**Screening crystals that contain zinc for a target formation energy**

Which of 9 crystals that contain zinc has a formation energy of −1.45 eV/atom, within 0.05 eV/atom? The formation energy is calculated with MS0 in VASP, one candidate at a time.

Previous calculations provide the volume per atom for each candidate, shown in the table.

| candidate | volume per atom (Å³) |
|---|---|
| Mg3Zn2O5 (R-3m) | 9.493 |
| Zn2HgS3 (R3m) | 21.747 |
| CsZn4Sb2As (P4/mmm) | 26.481 |
| CsZn4AsN2 (P4/mmm) | 17.610 |
| CsZn4Bi2As (P4/mmm) | 27.349 |
| CsZn4AsP2 (P4/mmm) | 22.142 |
| Sc3ZnO (Pm-3m) | 16.690 |
| MgZn2S3 (R3m) | 20.692 |
| Na2ZnSnSe3S (Cm) | 25.267 |

Earlier results for crystals that contain zinc show that those with a larger volume per atom mostly have a higher formation energy. This guides the choice of candidates.

We start with CsZn4AsN2 and obtain 0.10 eV/atom. Since that is too high, Mg3Zn2O5, with a smaller volume per atom of 9.493 Å³, is next. Result: −2.30 eV/atom. Below the target. Next is Sc3ZnO, whose volume per atom is larger at 16.690 Å³, with a result of −1.46 eV/atom. The crystal fits the target −1.45 eV/atom. The search is finished.